The task is to find the biaxial strain in the (001) plane at which the mean nearest-neighbour distance of Ba4Zr3SnO12 (P4/mmm) reaches 2.2644 Å, within 0.0020 Å. This is determined by calculations with rigid-ion Morse in LAMMPS 22 Jul 2025. Permitted settings for the runs: -2, -1, 0, +1 and +2 %.

The search starts at 0 %, with a result of 2.2557 Å.

Stretching a crystal usually moves its atoms apart, and the value so far is too low. The next run accordingly uses +2 % and yields 2.2691 Å.

A straight line through the last two points meets the target at about +1.3 %, so the next run is at +1 %, the nearest available setting. It gives 2.2631 Å.

The deviation from the target is within the tolerance, which ends the search.